The task: find the biaxial strain in the (0001) plane at which the volume per atom of GeTe (R3m) comes to 29.0 Å³, within 0.1 Å³. The runs use PBE in CP2K 2026.2. Only a limited set of settings is available. It consists of -2, -1, 0, +1 and +2 %.

The first run, at 0 %, gives 28.4 Å³.

Here the result is too low. It is known that stretching a crystal usually gives it more volume. Following this, we try +2 %. It yields 29.0 Å³. The search ends at +2 %. Its value of 29.0 Å³ lies within the tolerance. Total: two runs.